## Searching among crystals of four elements for a given density

The task is to find, among 9 crystals of four elements, a crystal whose density is 3.81 g/cm³, with a tolerance of 0.09 g/cm³. Each candidate is calculated in turn using LDA in GPAW.

The mean atomic mass of each candidate is known already. The values are these:

```
candidate    structure  mean atomic mass (u)
Al3NiRhRu         P4mm                  57.3
AlIn2BSb4         Pmm2                  94.3
Al4SbAsP2        P-42m                  45.8
Si3Ge5Sn3C        P3m1                  68.0
CaAlSiH           P3m1                  24.0
Mg3Zn2Cd3S8         Pm                  49.8
ZnCdPF           P-6m2                  56.9
MgZnCdTe3         P3m1                  97.5
Ba2TiVS6         P-3m1                  56.6
```

Within crystals of four elements, earlier calculations suggest that a higher mean atomic mass usually comes with a higher density. That tendency guides which candidate is tried next.

The search begins with CaAlSiH, for which the calculation gives 2.46 g/cm³. The result is below the target. We therefore move to a higher mean atomic mass and take Al4SbAsP2 (45.8 u), which gives 3.38 g/cm³. Assuming a straight line through the last two results gives an estimated mean atomic mass of 56.0 u. Of the candidates still open, Ba2TiVS6, with 56.6 u, is closest. It gives 4.54 g/cm³. From the last two results, a straight line suggests a mean atomic mass of about 49.8 u. The remaining candidate closest to this is Mg3Zn2Cd3S8 (49.8 u), giving 3.83 g/cm³. The result fits the target, so this is the crystal in question. In all, four runs were made.